### Effective electron mass across crystals that contain cadmium

Which of 11 crystals that contain cadmium gives an effective electron mass of 0.21 mₑ? We accept results within 0.01 mₑ. Calculations use GLLB-SC in GPAW 26.7.0, one candidate at a time. Structure relaxation was done separately, with PBEsol.

For each candidate, the minimum direct gap is known from earlier calculations. The table lists these values.

| candidate | structure | minimum direct gap (eV) |
|---|---|---|
| Cd3Br4F2 | I4/mmm | 3.50 |
| CdPb5Te6 | C2/m | 1.33 |
| BeCd2HgTe4 | Pmm2 | 1.29 |
| CdPbSe2 | R-3m | 1.29 |
| CdF2 | P6_222 | 7.63 |
| MgCdHgSe3 | P3m1 | 1.01 |
| Cd2SeS | P-4m2 | 1.81 |
| BeCd2HgS4 | Pmm2 | 2.08 |
| Al2CdTe4 | I-4 | 2.94 |
| Cd4SeS3 | Pm | 2.07 |
| ZnCd2HgTe4 | P-4m2 | 0.89 |

The choice is guided by earlier results for crystals that contain cadmium. They show that a larger minimum direct gap mostly comes with a larger effective electron mass.

1. The first candidate is BeCd2HgTe4. Its effective electron mass comes out as 0.10 mₑ.
2. Since the value is too low, we look for a larger minimum direct gap. Cd4SeS3 has 2.07 eV. It gives 0.15 mₑ.
3. A straight line through the last two points hits the target near a minimum direct gap of 3.01 eV. The best remaining match is Al2CdTe4, at 2.94 eV. Its result is 0.32 mₑ.
4. A straight line through the last two results puts the target at a minimum direct gap of about 2.38 eV. Of the remaining candidates, BeCd2HgS4 comes nearest (2.08 eV). It gives 0.20 mₑ.

This is the crystal the search was after. It took four runs to find it.